### Determination of the pressure required for a target density in HfRh3 (Cu3Au type)

The pressure at which the density of HfRh3 (Cu3Au type) reaches 14.396 g/cm³, within 0.030 g/cm³, was determined from SCAN calculations performed with VASP 6.6.1. Runs can be performed only at the settings 0, 4, 8 and 12 GPa, and no intermediate values are accessible.

The search was started at 4 GPa, where 14.007 g/cm³ was found.

The value obtained so far was too low. Since pressure raises the density, the search moved to 12 GPa, which gave 14.400 g/cm³.

This result agrees with the target within the tolerance, so that no further runs were required.